Here the question is which of 14 crystals that contain indium reaches a Young's modulus of 97 GPa within 3 GPa, answered by calculating one candidate at a time with MACE-MPA-0 in MACE.

Listed below is the mean nearest-neighbour distance for each candidate, as known from earlier calculations.

| candidate | structure | mean nearest-neighbour distance (Å) |
|---|---|---|
| Al2GaInSbAs3 | Amm2 | 2.522 |
| Ga2InBSb4 | P3m1 | 2.562 |
| Al2In2Sb3As | Amm2 | 2.651 |
| Li2InCu | F-43m | 2.749 |
| AlIn2As3 | Pm | 2.561 |
| ScInPdPt | F-43m | 2.855 |
| ScIn3O6 | P-3m1 | 2.145 |
| ScInCdO4 | R3m | 2.139 |
| GaInCu2O4 | C2/m | 1.921 |
| ScInO3 | P-3m1 | 2.147 |
| In2NiCuAg4 | Pmm2 | 2.817 |
| Ga3In5Au4 | P-43m | 2.810 |
| Al3In3As4N2 | P3m1 | 2.303 |
| CaAl8InCo2 | Cmmm | 2.535 |

The choice of candidates was guided by earlier results for crystals that contain indium, in which those with a larger mean nearest-neighbour distance mostly show a lower Young's modulus.

1. For Al2In2Sb3As, the first candidate, the result is 55 GPa.
2. Since the value is below the target, the next choice is ScInO3, whose mean nearest-neighbour distance is smaller at 2.147 Å. The result is 79 GPa.
3. Below target. Next is GaInCu2O4, chosen for its smaller mean nearest-neighbour distance (1.921 Å), with the result 118 GPa.
4. Joining the last two results by a straight line gives an estimated mean nearest-neighbour distance of about 2.043 Å, and ScInCdO4, with 2.139 Å, is the closest candidate left. Its result is 96 GPa.

Because this result lies within the tolerance, this crystal is the one sought, identified after four runs.